### Going through films with (101) faces to hit a chosen net spin moment per atom

We're looking among 8 films with (101) faces for one with a net spin moment per atom of 0.9 μB, to within 0.1 μB. We work through them one by one, using PBE in VASP 6.6.1. All structures had already been relaxed with PBEsol before these calculations. The table below collects the density of states near the Fermi level of the candidates, as found in earlier calculations.

| candidate | crystal structure | film | DOS within 0.2 eV of the Fermi level (states/eV per atom) |
|---|---|---|---|
| Ba3Mn6Sb2P4(101) | – | 11 Å, Sb at the surface | 0.650 |
| CsFe2As2(101) | I4/mmm | 3.6 Å | 0.679 |
| RbFe2As2(101) | I4/mmm | 7.2 Å | 0.746 |
| KFe2As2(101) | I4/mmm | 3.6 Å | 0.625 |
| BaMn2P2(101) | – | 11 Å, P at the surface | 0.677 |
| FeNi(101) | – | 10 Å, Fe at the surface | 0.869 |
| SrCo2P2(101) | I4/mmm | 10.6 Å | 0.636 |
| Fe3Ni5Ru2(101) | – | 10 Å, Ru at the surface | 1.148 |

For films with (101) faces, a higher density of states near the Fermi level has mostly gone with a larger net spin moment per atom in earlier results, so that's a useful guide here.

Our first calculation is for Ba3Mn6Sb2P4(101), and it gives 0.7 μB.

Since the result is below the target, we pick CsFe2As2(101) with its higher density of states near the Fermi level of 0.679 states/eV per atom. That gives 0.9 μB.

That matches the target of 0.9 μB within the tolerance, so this crystal is the one we wanted.